Finding the biaxial strain in the (001) plane at which Si3Ge3N8 (Pm) reaches a given band gap

Our task is to locate the biaxial strain in the (001) plane that brings the band gap of Si3Ge3N8 (Pm) to 3.220 eV, within 0.010 eV, by means of PBE calculations in VASP. Runs may be carried out at -3, -2, -1 and 0 %, and at no other settings.

A first calculation at −3 % gives a value of 3.313 eV.

The first run was made at the extreme setting, and the value obtained is too high. Only settings on one side remain, so −2 % is taken next. It gives 3.291 eV.

The change was in the right sense but too small. The next run is therefore made further on, at −1 %, and gives 3.217 eV.

This lies within the tolerance of the target, and the search ends here after three runs.

All of the runs described so far are summarised below in the order of their execution.

\begin{tabular}{lr}
\hline
strain (\%) & band gap (eV) \\
\hline
-3 & 3.313 \\
-2 & 3.291 \\
-1 & 3.217 \\
\hline
\end{tabular}